Crystals that contain copper with a prescribed density

Calculations with PBEsol in VASP, done one candidate at a time, are used to find which of 16 crystals that contain copper has a density of 5.507 g/cm³ within 0.300 g/cm³. For every candidate the mean atomic mass is already available:

<table>
<tr><th>candidate</th><th>structure</th><th>mean atomic mass (u)</th></tr>
<tr><td>RbCu4S3</td><td>P4/mmm</td><td>54</td></tr>
<tr><td>Cu3Ag</td><td>Cu3Au type</td><td>75</td></tr>
<tr><td>NiCu2AuSn2</td><td>I4mm</td><td>103</td></tr>
<tr><td>In4CuPd</td><td>I422</td><td>105</td></tr>
<tr><td>CdCu2SnSe2S2</td><td>Fmm2</td><td>73</td></tr>
<tr><td>In4CuAg3S8</td><td>Pm</td><td>69</td></tr>
<tr><td>Al8Cu3Ru</td><td>C222</td><td>42</td></tr>
<tr><td>AlCu5Hg2</td><td>Fmmm</td><td>93</td></tr>
<tr><td>ZnCoCu4Pb2Se8</td><td>Amm2</td><td>89</td></tr>
<tr><td>Cu5AgSn2</td><td>Pm</td><td>83</td></tr>
<tr><td>In2CuAu4Sn</td><td>Pmm2</td><td>150</td></tr>
<tr><td>CuSiBiS</td><td>R3m</td><td>83</td></tr>
<tr><td>Cu2GeSnP4</td><td>I-4</td><td>55</td></tr>
<tr><td>Cu3Pt</td><td>Cu3Au type</td><td>96</td></tr>
<tr><td>CuAg3Ru4</td><td>R-3m</td><td>99</td></tr>
<tr><td>Li2NiCuO4</td><td>Imma</td><td>25</td></tr>
</table>

Among crystals that contain copper, a higher mean atomic mass has mostly gone with a higher density in earlier results, and the search uses this to choose. The first candidate is Al8Cu3Ru, with a density of 4.754 g/cm³. The value is below the target. A candidate with a higher mean atomic mass, Cu2GeSnP4 at 55 u, gives 4.701 g/cm³. Cu2GeSnP4 does not follow the rule of thumb: its result lies further from the target. The mean atomic mass is only part of the picture. Since the result falls short of the target, In4CuAg3S8 follows, its mean atomic mass being higher at 69 u. The result is 4.958 g/cm³. From a linear estimate the target lies near a mean atomic mass of 99 u. Among the candidates left, CuAg3Ru4 at 99 u is closest. It returns 11.512 g/cm³. Linear estimate: a mean atomic mass near 72 u. The closest remaining candidate is CdCu2SnSe2S2, at 73 u, with a result of 5.388 g/cm³. Here the crystal that was looked for is found, and no further candidates are needed.